The task is to identify, from 12 crystals that contain germanium, a crystal whose minimum direct gap equals 0.848 eV within 0.100 eV. I proceed candidate by candidate, calculating the minimum direct gap with PW91 in SIESTA.

The table below gives the mean nearest-neighbour distance for each candidate, as obtained in earlier calculations.

| candidate | structure | mean nearest-neighbour distance (Å) |
|---|---|---|
| Ti3GeO8 | Pmmm | 1.9492 |
| Mg2Zn2GeO5 | R3m | 2.0222 |
| Ba4GeTe4Se | R3m | 3.3436 |
| GeC2O6 | C222 | 1.4437 |
| CsGeCl3 | cubic perovskite | 2.8920 |
| Si3Ge5 | P-43m | 2.4506 |
| Sr4GeTe4Se | R3m | 3.2154 |
| Zr2SiGeO8 | I-4 | 1.8124 |
| GeSe4C | Cc | 2.1538 |
| GeO2 | P6_3/mmc | 1.7488 |
| GeCO4 | Cc | 1.5351 |
| Cs2Ge2Br3Cl3 | P-4m2 | 2.9631 |

My choice is guided by earlier results for crystals that contain germanium, in which those with a larger mean nearest-neighbour distance mostly show a smaller minimum direct gap. I began with Sr4GeTe4Se, for which the minimum direct gap comes out as 1.059 eV. As the value is too high, I went on to Ba4GeTe4Se, whose mean nearest-neighbour distance of 3.3436 Å is larger. The calculation gives 0.862 eV. That matches the target of 0.848 eV, and the search among the crystals is complete.